At which biaxial strain in the (0001) plane does the band gap of ScInO3 (R3c) come to 4.91 eV, within 0.01 eV? Calculations with PBE0, run in VASP, are used to find out. These calculations start from structures that had already been relaxed with PBE. Runs can be carried out at -4.5, -3, -1.5 and 0 %, and nowhere in between.

Starting at -3 %, the result is 5.11 eV. This is too high, and a single run does not show which way to move, so a second run is made at 0 %. It gives 4.92 eV. That is close enough to the target of 4.91 eV, and the search stops after two runs.